## Which of the crystals of space group Cmmm that contain oxygen has the wanted mean nearest-neighbour distance

I looked for a crystal among 9 crystals of space group Cmmm that contain oxygen with a mean nearest-neighbour distance of 1.9966 Å within 0.0090 Å, calculating one candidate at a time with revTPSS in VASP. For every candidate, the mean atomic mass is known in advance:

```
candidate	mean atomic mass (u)
HfSnO4	60.2
ZrHfO4	55.6
SiGeO4	27.5
SnSiO4	35.1
HfSiO4	45.1
HfTiO4	48.4
ZrSiO4	30.6
MgZnO2	30.4
HfSiSn2O8	47.7
```

Among crystals of space group Cmmm that contain oxygen, a higher mean atomic mass has mostly gone with a larger mean nearest-neighbour distance in earlier results. That guided the choice here.

1. First candidate: HfSnO4, giving 2.0812 Å.
2. The value is too high, so a lower mean atomic mass is needed. HfTiO4, at 48.4 u, gives 1.9985 Å.

This crystal is the one being sought, so the search ends after two runs.